Reaching a target volume per atom in Zr4TiN5 (R-3m) by varying the biaxial strain in the (0001) plane

The question addressed by these PET-OMat-S calculations in UPET is at which biaxial strain in the (0001) plane the volume per atom of Zr4TiN5 (R-3m) equals 11.71 Å³, within a tolerance of 0.01 Å³. Runs can be performed at -0.5, 0, +0.5 and +1 %, and at no settings in between.

At 0 %, the first calculation gives a value of 11.64 Å³. At this point the result is too low. It is known that stretching a crystal usually gives it more volume. This points the search toward +1 %, where the value is 11.78 Å³. A straight line through the last two runs reaches the target at about +0.50 %. The nearest available setting is +0.5 %, which gives 11.71 Å³. Since this falls within the tolerance, the search is finished.